The aim is to find the biaxial strain in the (001) plane at which the mean nearest-neighbour distance of Co2AuBiO4 (C2/m) comes to 2.0230 Å, within 0.0010 Å, using PET-OMat-S calculations in UPET. The accessible settings are limited to -3, -2, -1 and 0 %, and no intermediate values can be run.

At 0 %, the first run gives 2.0272 Å. So far the result is too high, and stretching a crystal usually moves its atoms apart. This points to −1 % as the next setting, which yields 2.0229 Å.

That result lies within the tolerance, so the search stops here after two runs. By interpolation, the setting for exactly 2.0230 Å is about −0.98 %.